My question here is simple: what share of Co replaced by Pt brings the density of Co (fcc) to 16.501 g/cm³, give or take 0.600 g/cm³? To find out, I ran OFR2 calculations in VASP. The settings available to me were limited to 0, 12.5, 50, 87.5 and 100 %.

I started at 0 % and got 9.427 g/cm³. Because I had started at an extreme setting and fallen short, there was only one direction left to go. I moved to 12.5 % and obtained 11.350 g/cm³. Drawing a straight line through the last two results, I expect the target near 46 %. I ran the closest available setting, 50 %, and got 16.192 g/cm³. Since this is within the tolerance, there was no need for another run.

The table below lists every run I have just described, in the order in which I carried them out.

| share replaced (%) | density (g/cm³) |
|---|---|
| 0 | 9.427 |
| 12.5 | 11.350 |
| 50 | 16.192 |